For CO2 (rutile), we look for the pressure that brings the minimum direct gap to 8.979 eV, allowing a tolerance of 0.020 eV. Each run is an HSE06+D3 calculation in VASP 6.6.1. We are restricted here to a fixed set of settings, namely 0, 0.5, 1, 1.5 and 2 GPa.

A first run at 0 GPa gives a value of 8.736 eV. Since the first run sat at an extreme setting and gave too low a value, only one direction is left to search. The next run used 0.5 GPa. It gave 8.829 eV. By a linear estimate through the last two runs, the target lies near 1.31 GPa. The run at 1.5 GPa, the nearest available setting, gives 8.976 eV. This value is close enough to the target, so the search is finished.